Screening films that contain oxygen by ionisation energy

Among 14 films that contain oxygen, I search for an ionisation energy of 7.62 eV within 0.20 eV, using PBE in Quantum ESPRESSO for one candidate after another. For each candidate, the band gap is available from earlier calculations:

```
candidate      crystal structure                     film  band gap (eV)
SiGeO4(001)                 P2_1                    7.1 Å            2.7
GaIn3O6(0001)                  –  10 Å, Ga at the surface            1.6
Ga2O3(110)                  C2/m                   12.0 Å            1.8
TiO2(110)                   C2/m                    3.6 Å            3.2
Si4SeO7(010)                   –   9 Å, Se at the surface            0.7
CsKO(11-20)                    –    8 Å, K at the surface            0.4
ZnWO4(010)                  P2/c                   11.6 Å            3.0
LiNbO3(10-11)                R-3                    8.7 Å            3.7
Li4WO4(101)                 I4/m                    5.9 Å            1.4
LiInO2(001)             I4_1/amd                    9.5 Å            1.1
LaGaO3(11-20)               R-3c                    5.6 Å            2.9
MgSiO3(100)                 C2/m                   12.6 Å            4.5
MgO(001)               rock salt                    4.3 Å            3.3
AlGaO3(0001)                 R-3                   17.9 Å            3.6
```

In earlier results for films that contain oxygen, the ionisation energy mostly rises with the band gap, so a larger band gap points to a higher ionisation energy. I picked candidates on that basis.

1. Li4WO4(101) comes first, and its ionisation energy is 3.67 eV.
2. Since the value is below the target, I choose MgSiO3(100), whose band gap is larger at 4.5 eV. Its result is 7.70 eV.

With this result, the search is complete. This is the crystal I was after.